This section determines, by PBEsol calculations in the unnamed plane-wave code, the strain along [0001] under uniaxial stress that brings the mean nearest-neighbour distance of Hf4Ti3N7 (R-3m) to 2.1796 Å with a tolerance of 0.0008 Å. The available runs are restricted to 0, +1.5, +3 and +4.5 %.

The search begins at +3 %, where the value is 2.1891 Å. The value so far is too high. Since stretching a crystal usually moves its atoms apart, the next setting lies on the side this indicates, and +1.5 % gives 2.1842 Å. A straight line through the last two runs reaches the target at about +0.1 %. The nearest available setting is 0 %, which gives 2.1795 Å. This run, at 0 %, gives 2.1795 Å, which is close enough to 2.1796 Å. The search took three runs.